# Candidates from crystals of two elements for a given cohesive energy

Target: a cohesive energy of 2.43 eV/atom, within 0.10 eV/atom, for one of 9 crystals of two elements. Calculations are done one at a time with PBE0 in the unnamed plane-wave code.

Already available for all candidates is the mean atomic mass:

```json
[
  {"candidate": "SiF4", "structure": "I-43m", "mean atomic mass (u)": 20.82},
  {"candidate": "HgF2", "structure": "fluorite", "mean atomic mass (u)": 79.53},
  {"candidate": "Li2S", "structure": "antifluorite", "mean atomic mass (u)": 15.31},
  {"candidate": "SrF2", "structure": "fluorite", "mean atomic mass (u)": 41.87},
  {"candidate": "Li2Te", "structure": "antifluorite", "mean atomic mass (u)": 47.16},
  {"candidate": "TeO2", "structure": "Pbca", "mean atomic mass (u)": 53.20},
  {"candidate": "AlB2", "structure": "AlB2 type", "mean atomic mass (u)": 16.20},
  {"candidate": "Rb2S", "structure": "antifluorite", "mean atomic mass (u)": 67.67},
  {"candidate": "Li2O", "structure": "antifluorite", "mean atomic mass (u)": 9.96}
]
```

Choice of candidate uses a trend from earlier results: among crystals of two elements, those with a higher mean atomic mass mostly have a lower cohesive energy. Starting with TeO2, the cohesive energy comes out at 3.48 eV/atom. To bring the value down, HgF2 is chosen (mean atomic mass 79.53 u, higher). Result: 2.09 eV/atom. Drawing a straight line through the two latest points gives a mean atomic mass of roughly 73.09 u. Rb2S, with 67.67 u, is nearest and yields 2.55 eV/atom. Search ends without a match. From the results so far and the rule guiding the search, the wanted crystal should have a mean atomic mass between 67.67 u and 79.53 u, but none of the untried candidates falls in that range. Closest result: Rb2S, with 2.55 eV/atom. Total: three runs.